# Finding the right formation energy among crystals that contain lead

Here the search runs over 13 crystals that contain lead: the aim is a formation energy of −2.34 eV/atom, within 0.10 eV/atom, and each candidate is calculated on its own with SevenNet-l3i5 in SevenNet. Previous calculations supply the volume per atom of all the candidates, gathered in the table below.

| candidate | structure | volume per atom (Å³) |
|---|---|---|
| Ge7Pb | Pmm2 | 25.9 |
| Li4Zn2SnPb | R-3m | 17.5 |
| ZrSn2Pb3O9 | Amm2 | 14.7 |
| Ir6GePb | P-6m2 | 15.6 |
| SrHfTiPbO6 | Pmmm | 13.3 |
| Si2Ge4SnPb | Pm | 26.1 |
| MgBePb2As4 | I-4 | 27.0 |
| Nb6PbSe16 | Amm2 | 27.1 |
| Ba2PbBiS6 | C2/m | 28.0 |
| Zr2Pb2Se5S | Amm2 | 30.5 |
| SrAl2PbO6 | R32 | 11.0 |
| PbAs2O6 | P-31m | 13.3 |
| HfPbO3 | Cm | 14.6 |

Previous results for crystals that contain lead suggest a useful rule: where the volume per atom is larger, the formation energy is mostly higher too. The search makes use of this.

We start with Zr2Pb2Se5S, which gives −0.91 eV/atom.

Too high, so we turn to a smaller volume per atom, choosing Li4Zn2SnPb (17.5 Å³), which gives −0.24 eV/atom.

Li4Zn2SnPb goes the wrong way, which shows that the volume per atom alone does not decide the outcome. The search continues. Since the value is above the target, a crystal with a smaller volume per atom comes next. SrAl2PbO6, whose volume per atom is 11.0 Å³, yields −2.28 eV/atom.

With that result, the search has found its crystal, after three runs.